**Screening crystals of three elements by minimum direct gap**

The aim is to find, among 15 crystals of three elements, one with a minimum direct gap of 2.1 eV to within 0.1 eV. Each candidate was calculated in turn with r2SCAN in GPAW. The volume per atom of each candidate is already known from earlier calculations:

```
candidate           volume per atom (Å³)
GaAlP2 (P-4m2)                    20.582
SrIn2P2 (P6_3/mmc)                26.342
SiGe3O8 (R-3)                      8.302
GeSiC2 (R3m)                      11.658
ZnCd3S4 (P-43m)                   23.701
TlBiSe2 (R-3m)                    30.043
LiTaO3 (R-3c)                     10.676
AlGa4As5 (R3m)                    22.905
MgTiO3 (R-3)                      10.278
K2HgO2 (I4/mmm)                   21.212
GeSn3Se4 (R3m)                    27.002
Si2SnO6 (C2)                      14.013
K5AgSe3 (P-62m)                   36.291
GeSnO4 (Cmmm)                     10.646
NaBeSb (P6_3/mmc)                 23.073
```

For crystals of three elements, earlier results show that a larger volume per atom mostly goes with a smaller minimum direct gap. The choice of candidate follows this. We began with AlGa4As5, which gives 1.1 eV. Since the value falls short, we chose GaAlP2, with a smaller volume per atom of 20.582 Å³, and obtained 2.0 eV. That identifies the crystal sought, and no further candidates are needed.